Target for Mg2SiSnAs4 (I-4): volume per atom of 25.05 Å³, tolerance 0.05 Å³. The setting varied is biaxial strain in the (100) plane. Calculations use PET-MAD-S 1.6 in UPET. We can compute at -2, -1, 0, +1 and +2 %, and at no setting in between.

The first calculation, at +2 %, returns 26.04 Å³. Current result: too high. Because stretching a crystal usually gives it more volume, 0 % is the setting to try next. The run gives 25.58 Å³. The last two runs put the target at about -2.3 % on a straight line. The closest setting, -2 %, gives 25.06 Å³. That meets the target of 25.05 Å³ within tolerance. Search closed after three runs.